Searching crystals of space group P4mm for a target elastic constant C33

Which of 11 crystals of space group P4mm reaches an elastic constant C33 of 189.28 GPa within 4.00 GPa? I address this with PET-OMat-S calculations in UPET, one candidate after another.

For each candidate, earlier calculations provide the mean nearest-neighbour distance, which I list below.

| candidate | mean nearest-neighbour distance (Å) |
|---|---|
| ZrInNiAu | 2.8159 |
| ScZrMnCo | 2.7340 |
| Fe5Ni2Pd2Pt | 2.5740 |
| Co3Cu3Sb2 | 2.6267 |
| AlCoCu2 | 2.4541 |
| InCoCu2 | 2.5563 |
| Ni2Pd2SiGe | 2.3662 |
| NaYInAg | 3.1692 |
| TiCoCuPd | 2.5480 |
| MnZnAlCu | 2.5953 |
| GaCoCu2 | 2.4649 |

I guide the selection by a trend seen in earlier results for crystals of space group P4mm: a larger mean nearest-neighbour distance mostly comes with a lower elastic constant C33. I begin with MnZnAlCu and find an elastic constant C33 of 133.04 GPa. With the result below the target, I move to AlCoCu2, whose mean nearest-neighbour distance of 2.4541 Å is smaller. The calculation gives 191.90 GPa. This crystal is the one sought, as its value is close enough to 189.28 GPa to meet the tolerance.